For CoNiCu2 (Pmm2), which share of Cu replaced by Pd brings the volume per atom to 13.302 Å³, within 0.090 Å³? We calculate it with PBE, using VASP. The settings we can actually compute are 0, 25, 50, 75 and 100 %, and no others.

At 75 % the result is 12.827 Å³. That is too low. One run does not tell us which way to go, so we try 50 % next and get 12.373 Å³. The result moved away from the target, so the next run is at 100 %, the other way: 13.277 Å³. That is within the tolerance, so the search stops here.

Laid out in one table, in the order they were done, the runs look like this:

| share replaced (%) | volume per atom (Å³) |
|---|---|
| 75 | 12.827 |
| 50 | 12.373 |
| 100 | 13.277 |